The aim was to find the biaxial strain in the (11-20) plane for which the volume per atom of ZnCd5Te6 (P3m1) equals 34.0 Å³ to within 0.1 Å³. To this end, PET-OMAD-S calculations were run with UPET. Runs are available at 0, +0.75, +1.5 and +2.25 % only.

A first calculation was made at 0 %, yielding 33.2 Å³. So far the result is too low. It is known that stretching a crystal usually gives it more volume. Accordingly, +1.5 % is chosen as the next setting, and 33.7 Å³ is obtained. Drawing a straight line through the last two points yields about +2.40 % for the target. The next run was therefore performed at +2.25 %, giving 34.0 Å³. The tolerance is met, and the search is concluded with three runs in total.

A record of the runs, in the order in which they were made, is given below.

| strain (%) | volume per atom (Å³) |
|---|---|
| 0 | 33.2 |
| 1.5 | 33.7 |
| 2.25 | 34.0 |